For Ga4SbAs2P (Amm2), the strain along [010] under uniaxial stress required for a density of 4.943 g/cm³ within 0.005 g/cm³ is located by successive PBE runs in VASP. Calculations are available only at the following settings: -2, -1, 0, +1 and +2 %.

An initial run at 0 % gives 4.918 g/cm³.

The result so far is too low. Given that stretching a crystal usually lowers its density, -1 % is chosen next and yields 4.945 g/cm³. This agrees with the target within the tolerance. The search ends after two runs.